## Finding the strain along [100] under uniaxial stress that gives ZrHf3Se3S5 (Pm) a chosen volume per atom

The question: at which strain along [100] under uniaxial stress does the volume per atom of ZrHf3Se3S5 (Pm) reach 23.260 Å³, within 0.030 Å³? Calculations with PBE+D3(BJ) in VASP 6.6.1 answer it. Runs are available only at 0, +1.5, +3 and +4.5 %.

The starting point is 0 %. There the value is 22.604 Å³.

At this point the value is too low. A known fact helps here: stretching a crystal usually gives it more volume. It points the search toward +1.5 %. The value for +1.5 % is 22.824 Å³.

By a linear estimate, the target lies at about +4.5 %. The nearest setting available is +4.5 %, which yields 23.255 Å³.

This meets the target within the tolerance. The search took three runs.